Finding a target minimum direct gap among crystals that contain silicon

Among 12 crystals that contain silicon, a minimum direct gap of 0.493 eV (tolerance 0.100 eV) is sought. Each candidate is calculated in turn with PBEsol using CP2K.

The formation energy of each candidate is known from previous calculations:

| candidate | formation energy (eV/atom) |
|---|---|
| TiSiO4 (F222) | -2.835 |
| ZrSiO4 (Fmmm) | -2.879 |
| Si5Ge (P-6m2) | 0.030 |
| HfSi3O8 (C2/m) | -2.868 |
| ZnSiO3 (R-3) | -2.232 |
| Si15Sn (Amm2) | 0.050 |
| HfZn2SiO6 (R3) | -2.452 |
| TiSi2O6 (C2) | -2.841 |
| SiO2 (Fd-3m) | -2.647 |
| Si2GeSnO8 (Cmmm) | -2.056 |
| ZrSiO4 (I-4m2) | -2.900 |
| Si2Sb2O7 (Fd-3m) | -1.881 |

The choice follows a trend seen in earlier results for crystals that contain silicon: where the formation energy is higher, the minimum direct gap is mostly smaller.

1. For TiSiO4, the first candidate, the minimum direct gap comes out as 3.719 eV.
2. This is too high, so the next candidate has a higher formation energy: Si5Ge, with 0.030 eV/atom. It gives 0.735 eV.
3. The result exceeds the target. Next is a crystal with a higher formation energy, Si15Sn (0.050 eV/atom), which gives 0.428 eV.

This crystal meets the criterion, so no further candidates are checked.